Calculations with PBEsol in CP2K 2026.2 are used to determine the biaxial strain in the (0001) plane at which the strain normal to the plane of MgZnO2 (R-3m) comes to 0.39 %, within a tolerance of 0.09 %. In answering it, we can draw only on calculations at -1.5, -0.75, +0.75 and +1.5 %, the settings at which runs are possible.

A first calculation at -1.5 % returns 0.89 %. The result up to this point is too high. It is known that a crystal that is stretched in a plane usually gets thinner across it, so the setting has to be shifted accordingly, and with -0.75 % the calculation gives 0.44 %. At -0.75 % we obtain 0.44 %, close enough to 0.39 %, so the search is complete after two runs.